Which isotropic strain gives KZnF3 (cubic perovskite) an energy above the undeformed crystal of 15 meV/atom? A result within 1 meV/atom counts as a hit. Runs are made with PBE in the unnamed plane-wave code. Only a fixed set of settings is available. These are +0.6, +1.2, +1.8, +2.4 and +3 %.

The first run is at +0.6 %. It gives 1 meV/atom. The last result was too low. The next step follows from the fact that the energy rises as the crystal is deformed further. We therefore try +1.8 %. The run gives 8 meV/atom. The last change helped, but not enough. We go on to +2.4 %, which gives 15 meV/atom. This value is close enough to the target. No further runs are needed.